Locating a prescribed formation energy within crystals that contain boron

The task is to find a crystal with a formation energy of -0.8818 eV/atom, within 0.0500 eV/atom, among 12 crystals that contain boron. Each candidate is calculated separately with rVV10 in the unnamed plane-wave code.

We know the mean atomic mass of all candidates beforehand. It is given in the table.

```
candidate  structure  mean atomic mass (u)
MnBN2          P-6m2                    23
B6PN5            R32                    14
InB2N3          Fmm2                    30
ScB3N4         P-6m2                    17
Al2B4PN5          Cm                    17
AlB3P2N2        Pmm2                    19
InAuB2C2       P-3m1                    60
BSbN2             Cm                    40
GaB2As2P        Amm2                    45
AlGa2BAs4       Pmm2                    60
AlBP2          P-3m1                    25
ScGaBN3         Amm2                    28
```

Earlier work on crystals that contain boron shows a common tendency. Those with the higher mean atomic mass mostly also have the higher formation energy. The next candidate is chosen with this in mind. The first candidate is BSbN2. Its formation energy comes out as 0.0039 eV/atom. The result exceeds the target. We therefore turn to B6PN5, whose mean atomic mass of 14 u is lower. Its value is -0.8537 eV/atom. The result falls within the tolerance around the target. This crystal is therefore the one looked for, found after two runs.